### Fermi velocity among crystals of space group Pmmm

The question addressed here is which of 14 crystals of space group Pmmm has a Fermi velocity of 5.1 ×10⁵ m/s, within 0.1 ×10⁵ m/s. The Fermi velocity is calculated for one candidate at a time with PBE in VASP. Earlier calculations provide the volume per atom of each candidate, as listed in the following table.

```
candidate  volume per atom (Å³)
CoNiRu2                    12.3
TiFeNiPt                   13.2
HfTiSi2                    16.1
MnFePt2                    14.5
TiCoCu2                    12.5
MnNi3                      11.5
MnCoNiRu                   11.7
Ni2CuIr                    12.2
MnZnNi2                    12.2
HfNbSiGe                   17.3
NbVSi2                     14.5
FeNiPt2                    13.7
Fe2PdRu                    13.2
Nb2CoNi                    14.2
```

In crystals of space group Pmmm, a larger volume per atom has usually been associated with a higher Fermi velocity. This observation, limited to crystals of space group Pmmm, guides the order in which candidates are examined.

For MnNi3, the first candidate, the Fermi velocity is found to be 2.1 ×10⁵ m/s.

As the result is too low, HfNbSiGe is chosen next, its volume per atom of 17.3 Å³ being larger. It produces 5.3 ×10⁵ m/s.

A linear estimate from the last two results puts the target near a volume per atom of 16.9 Å³. Of the candidates still available, HfTiSi2, at 16.1 Å³, is closest, and its calculation yields 4.4 ×10⁵ m/s.

Taken together with the guiding rule, the results place the volume per atom of the desired crystal between 16.1 Å³ and 17.3 Å³, in keeping with the target of 5.1 ×10⁵ m/s. No candidate yet to be examined has a volume per atom in this range, and the search therefore concluded without a result. Of the crystals computed, HfNbSiGe came closest, with 5.3 ×10⁵ m/s.